We look for the biaxial strain in the (0001) plane at which YAlO3 (R32) has a volume per atom of 11.47 Å³, within 0.02 Å³, using r2SCAN in VASP. Runs are possible only at the following settings: -2, -1, 0, +1 and +2 %.

We start at +2 % and obtain 11.58 Å³. Because stretching a crystal usually gives it more volume, a value that is too high calls for 0 % next. This run gives 11.36 Å³.

A straight line through the last two runs reaches the target at about +1.0 %. The nearest available setting is +1 %, which gives 11.47 Å³. This is within the tolerance, so the search ends here.